The question is which strain along [0001] under uniaxial stress gives NbB2 (P6/mmm) a Fermi velocity of 8.266 ×10⁵ m/s, with a tolerance of 0.008 ×10⁵ m/s. Runs with LDA in Elk settle it. A relaxation with PBEsol precedes these calculations and fixes the crystal structures. We can run the calculation only at -2, -1, 0, +1 and +2 %.

A first calculation at 0 % returns 8.284 ×10⁵ m/s. We are above the target but cannot yet tell which way to move, so we calculate at +1 % as well. This gives 8.264 ×10⁵ m/s. This lies within the tolerance, and the search ends after two runs.